# Crystals that contain sulfur screened by band gap

The target was a band gap of 0.54 eV, within 0.03 eV, among 9 crystals that contain sulfur. Each candidate was calculated separately with BEEF-vdW in VASP 6.6.1. Structural relaxation had been carried out earlier with a different method, HSE06. Each candidate was listed with its mean atomic mass, which was known beforehand.

```json
[
  {"candidate": "Ca2Ti2S5O (Fmm2)", "mean atomic mass (u)": 35.22},
  {"candidate": "Ca2Ti2S3O3 (Fmm2)", "mean atomic mass (u)": 32.01},
  {"candidate": "Na2ZnSnSe3S (Cm)", "mean atomic mass (u)": 62.38},
  {"candidate": "Na2TiZnSe3S (Cm)", "mean atomic mass (u)": 53.52},
  {"candidate": "Na4TiZn2SnSe6S2 (Cm)", "mean atomic mass (u)": 57.95},
  {"candidate": "Ca2Ti2SO5 (Fmm2)", "mean atomic mass (u)": 28.79},
  {"candidate": "Pb6Te3SeS2 (Pmmm)", "mean atomic mass (u)": 147.42},
  {"candidate": "In2S3 (R-3c)", "mean atomic mass (u)": 65.16},
  {"candidate": "Zn2Cu4SiGeS8 (C2)", "mean atomic mass (u)": 46.38}
]
```

In earlier results for crystals that contain sulfur, those with a higher mean atomic mass had mostly shown a smaller band gap. The candidates were selected on this basis.

Calculation began with Na4TiZn2SnSe6S2, whose band gap came out at 0.76 eV. This was too high, so a crystal with a higher mean atomic mass came next: In2S3, with 65.16 u. It gave 0.59 eV. The result exceeded the target, and Pb6Te3SeS2, whose mean atomic mass was 147.42 u, was chosen for its higher mean atomic mass. It gave 0.17 eV. After three runs, the search was closed with no crystal found. The guiding rule and the earlier results placed the mean atomic mass of the wanted crystal between 65.16 u and 147.42 u. No candidate left to try lay in this interval. The nearest value obtained was 0.59 eV, for In2S3.